Goal: among 8 crystals that contain lead, find one with a Fermi velocity of 6.088 ×10⁵ m/s, within 0.100 ×10⁵ m/s. Fermi velocity is calculated one candidate at a time with PBE in GPAW. All structures were relaxed with PBEsol before these calculations.

Known mean atomic mass for each candidate:

```
candidate  structure  mean atomic mass (u)
Ge2SnPb         Pmm2                 117.8
PtPbTeS          R3m                 140.5
PbBi          P4/mmm                 208.1
V2GePb          Pmmm                  95.4
Sc2ZnPb       P4/mmm                  90.6
HgPbTeSe      P4/mmm                 153.6
ZnPbTe2         R-3m                 131.9
HgPbTeSe         R3m                 153.6
```

The choice follows a trend seen before in crystals that contain lead. A higher mean atomic mass there mostly means a higher Fermi velocity.

1. Run 1, HgPbTeSe (P4/mmm): 6.604 ×10⁵ m/s.
2. The result is above target, so PtPbTeS, with a lower mean atomic mass of 140.5 u, is next. It gives 6.918 ×10⁵ m/s.
3. The result for PtPbTeS moved away from the target, against the rule of thumb. Mean atomic mass is not all that counts. Result too high. Next candidate ZnPbTe2, mean atomic mass 131.9 u, lower than before. Result 6.102 ×10⁵ m/s.

Match found after three runs: this is the crystal that was sought.